Target: a volume per atom of 17.717 Å³ for Hf2TlC (P6_3/mmc), with a tolerance of 0.030 Å³. We vary the strain along [0001] under uniaxial stress and calculate each case with PET-OMAD-S in UPET. Only -3, -1.5, 0, +1.5 and +3 % are possible settings for a run here.

Starting from 0 %, we obtain 17.402 Å³. We are too low at the moment. We know that stretching a crystal usually gives it more volume. That points to +1.5 %, which gives 17.552 Å³. A linear estimate through the last two runs points to about +3.2 %. We run the nearest setting, +3 %, and obtain 17.707 Å³. That lands within the tolerance around the target 17.717 Å³, and we stop.